## Finding the biaxial strain in the (10-10) plane that gives MnCO3 (R-3c) a chosen band gap

We want to find the biaxial strain in the (10-10) plane at which MnCO3 (R-3c) has a band gap of 3.391 eV, with a tolerance of 0.009 eV. To do this, we run r2SCAN calculations in GPAW at several settings. The calculations can only be run at the following settings: -1, 0, +1 and +2 %.

The first run, at −1 %, gives 3.201 eV. With the starting setting at one extreme and its result too low, the remaining options all lay in one direction. Following that direction, +1 % was run next and gave 3.348 eV.

Drawing a straight line through the last two results, we expect the target near +1.6 %. We take the closest setting we can, +2 %, and get 3.388 eV. The value is within the tolerance, which completes the search after three runs.